We look for a crystal with a maximum atomic spin moment of 1.6 μB, allowing 0.1 μB. There are 11 candidates, all films that contain tungsten. The calculations use r2SCAN in the unnamed plane-wave code, one candidate at a time. Before these calculations, the structures were relaxed with PBEsol. Earlier calculations give the density of states near the Fermi level of each candidate. The table lists them.

```
candidate          crystal structure                     film  DOS within 0.2 eV of the Fermi level (states/eV per atom)
VWMo3C5(010)                       –   14 Å, V at the surface                                                       0.23
MnCo2Ni2Pt2W(110)                  –    8 Å, W at the surface                                                       0.72
MnW(010)                        Cmm2                    8.5 Å                                                       0.84
VWO4(100)                       Cmmm                   13.2 Å                                                       0.30
Zr3TiW2C6(11-20)                   –   9 Å, Ti at the surface                                                       0.33
CoW(11-20)                   WC type                    4.0 Å                                                       0.66
TaWMo3C5(010)                      –  14 Å, Ta at the surface                                                       0.21
Nb2VWO8(010)                    Cmm2                    3.4 Å                                                       0.19
MnCo2WP2(100)                 Pmn2_1                    7.1 Å                                                       0.69
Mn2Ni5W3(110)                      –   9 Å, Mn at the surface                                                       0.70
CrW2MoN4(010)                     Cm                    7.1 Å                                                       0.40
```

Earlier results for films that contain tungsten show that a higher density of states near the Fermi level mostly goes with a larger maximum atomic spin moment. We use this to choose.

Start with Mn2Ni5W3(110). The result is 3.9 μB. That is too high. So a crystal with a lower density of states near the Fermi level is next: VWO4(100), with 0.30 states/eV per atom. It gives 1.4 μB. Linear estimate for the density of states near the Fermi level: about 0.33 states/eV per atom. Nearest remaining candidate: Zr3TiW2C6(11-20), with 0.33 states/eV per atom. Result: 0.0 μB. This is further from the target, not closer. So the density of states near the Fermi level is not the only factor. We go on with the search after Zr3TiW2C6(11-20). Since the result is too low, we pick a crystal with a higher density of states near the Fermi level, namely CoW(11-20) (0.66 states/eV per atom), and get 1.6 μB. So this is the crystal we wanted. It meets 1.6 μB.